Finding a chosen linear thermal expansion coefficient at 300 K among crystals of space group P4/mmm

Which of 11 crystals of space group P4/mmm has a linear thermal expansion coefficient at 300 K of 16 ×10⁻⁶/K, within 1 ×10⁻⁶/K? The linear thermal expansion coefficient at 300 K is calculated for one candidate at a time. The calculations use PBEsol in Quantum ESPRESSO 7.5.

Each candidate's bulk modulus comes from an earlier calculation. The table gathers these values.

| candidate | bulk modulus (GPa) |
|---|---|
| PtWMo2 | 301 |
| Mg4SiPb | 47 |
| Al3Cu2Ir | 162 |
| CsRbBr2 | 13 |
| TiNbC2 | 296 |
| NaAgCl2 | 41 |
| TiTaC2 | 309 |
| Mg4GeSn | 48 |
| TiTaCN | 323 |
| TiVC2 | 296 |
| Y2PS | 99 |

Earlier results for crystals of space group P4/mmm show a trend. Those with a higher bulk modulus mostly have a smaller linear thermal expansion coefficient at 300 K. This guides the choice. The first calculation is for Al3Cu2Ir. It gives a linear thermal expansion coefficient at 300 K of 13 ×10⁻⁶/K. This lies below the target. A lower bulk modulus should help. Y2PS is taken next, with a bulk modulus of 99 GPa. The result is 10 ×10⁻⁶/K. Against the rule of thumb, Y2PS moved the result away from the target. The bulk modulus is not the only factor. The search continues. As the result falls short of the target, the search moves to a lower bulk modulus. The next candidate, NaAgCl2 (41 GPa), yields 35 ×10⁻⁶/K. Draw a straight line through the last two results. It reaches the target near a bulk modulus of 85 GPa. The closest remaining candidate is Mg4GeSn, with 48 GPa. Its result is 16 ×10⁻⁶/K. The value lies within the tolerance. The crystal we wanted has been found.